### Selection by density among crystals that contain sodium

The density of 11 crystals that contain sodium is computed candidate by candidate at the SevenNet-0 level in SevenNet 0.13.0 until a value of 2.1 g/cm³ within 0.2 g/cm³ is obtained.

For every candidate, the mean atomic mass is already available and is listed below.

```
candidate	mean atomic mass (u)
NaLaTi2O6 (Fm-3m)	35.36
Na2Mg2CO (R3m)	20.43
NaPt4Sb2 (R-3m)	149.55
NaNbO3 (R3c)	32.78
NaNb2AgO6 (R3)	41.27
Ba2Na4SrCaBi4 (C2/m)	110.85
NaLiTa2O6 (P4/mmm)	48.78
NaLaTiNbO6 (F-43m)	39.87
KNa2VF6 (Fm-3m)	25.00
NaLaZr2O6 (I-42m)	44.03
KNaBi2O6 (R3)	57.60
```

The choice of candidates is guided by earlier results for crystals that contain sodium, in which those with a higher mean atomic mass mostly show a higher density.

A value of 5.4 g/cm³ is obtained for NaNb2AgO6, the first candidate. Since this result is too high, a crystal with a lower mean atomic mass is selected next: Na2Mg2CO, with 20.43 u, which gives 2.2 g/cm³. The target of 2.1 g/cm³ is thus met by this crystal, and no further candidates were examined.